# Identifying crystals that contain sulfur with a target volume per atom

Among 11 crystals that contain sulfur, we seek one with a volume per atom of 20.365 Å³ to within 0.300 Å³, calculating the volume per atom with PBEsol in the unnamed plane-wave code for one candidate at a time.

Known values of the mean atomic mass for all candidates are summarised as follows.

```
candidate,structure,mean atomic mass (u)
TiNb2WS8,Cm,56.17
Zn5Se2S3,Cm,58.10
Cu2HgGeTeSeS2,Cm,83.88
Sc2CuAgS4,I-42m,48.70
CdSO3,P2_1/m,38.49
Zr2S,P6_3/mmc,71.50
AlAgS2,P6_3/mmc,49.74
ZrHf2S6,Immm,71.17
Na2LiCuS2,P-6m2,30.10
Zn4CdSe4S,Imm2,72.19
LiFeS2,C2/m,31.73
```

Earlier results for crystals that contain sulfur indicate that those with a higher mean atomic mass mostly also have a larger volume per atom, and this trend guides the choice of candidates.

The search starts with Cu2HgGeTeSeS2, yielding 22.260 Å³. The result is above the target, so Zn4CdSe4S, with a lower mean atomic mass of 72.19 u, is calculated next and gives 22.769 Å³. Zn4CdSe4S does not follow the expected trend, as its result lies further from the target. Evidently the mean atomic mass is not decisive on its own, and further candidates are calculated. Since the result lies above the target, the next candidate should have a lower mean atomic mass. The choice is Zn5Se2S3 (58.10 u), giving 20.408 Å³. This crystal thus satisfies the target, and the search ends after three runs in total.